## TiN (rock salt): finding the biaxial strain in the (001) plane that gives a chosen volume per atom

The task is to find the biaxial strain in the (001) plane that gives TiN (rock salt) a volume per atom of 9.261 Å³, to within 0.030 Å³. The volume per atom is calculated with LDA in VASP. The settings open to calculation are -2, -1, 0, +1 and +2 %.

Starting at 0 %, we obtain 9.129 Å³. The value so far is too low. It is known that stretching a crystal usually gives it more volume. The next setting is therefore +2 %, on the side this points to. It gives 9.430 Å³.

A straight line through the last two runs reaches the target at about +0.9 %. The nearest available setting is +1 %, and it gives 9.280 Å³. With this result the target is met within the tolerance. In total the search took three runs.